This section determines the biaxial strain in the (11-20) plane at which Ga4InSb4As (R3m) has a volume per atom of 30.22 Å³, to within 0.03 Å³, using PBE calculations in VASP. I could run the calculations only at the following settings: -0.5, 0, +0.5 and +1 %.

At +1 %, the first calculation yielded 30.44 Å³.

It is known that stretching a crystal usually gives it more volume. Because the current value was too high, this pointed to +0.5 % as the next setting, and the run there gave 30.23 Å³.

Since this value lies within the tolerance, no further runs were needed, and the search took two runs in total.